We sought the share of Ga replaced by In at which the mean nearest-neighbour distance of Ga2SbAs (P3m1) reaches 2.579 Å, within 0.010 Å, using PBE calculations in VASP. Only the settings 0, 25, 50, 75 and 100 % are accessible in the present set of runs.

At 100 %, the initial calculation yields 2.734 Å. 50 % was tried next, because the first run, made at the end of the range of settings, gave a value that was too high and left candidates on one side only. It gave 2.656 Å. From a straight line through the two most recent points, the target lies at roughly 1 %. At 0 %, the closest setting available, we obtain 2.548 Å. At 25 %, the setting closest to the linear estimate of 14 %, the result is 2.600 Å. Neither 0 % nor 25 %, which are neighbouring settings, gives a result within the tolerance, although the target of 2.579 Å lies between their values. The closest result is that of 25 %, namely 2.600 Å. A linear estimate between the two points gives about 15 %.

In the following table, the runs are collected in the order in which they were carried out.

| share replaced (%) | mean nearest-neighbour distance (Å) |
|---|---|
| 100 | 2.734 |
| 50 | 2.656 |
| 0 | 2.548 |
| 25 | 2.600 |